### Finding the biaxial strain in the (10-10) plane that gives Li4NCl (R-3m) the wanted mean nearest-neighbour distance

I want to find the biaxial strain in the (10-10) plane at which Li4NCl (R-3m) has a mean nearest-neighbour distance of 2.0805 Å, to within 0.0010 Å. The runs use optB88-vdW in CP2K. For reference, the settings that can be run are -1.5, 0, +1.5 and +3 %. Values in between cannot be computed directly.

I start at 0 %, which gives 2.0770 Å. So far the result is too low. It is known that stretching a crystal usually moves its atoms apart. That points to +3 % as the next setting, and it gives 2.0834 Å. A straight line through the last two runs reaches the target at about +1.6 %. The nearest available setting is +1.5 %, which gives 2.0799 Å. The target of 2.0805 Å is now met within the tolerance, so the search ends after three runs.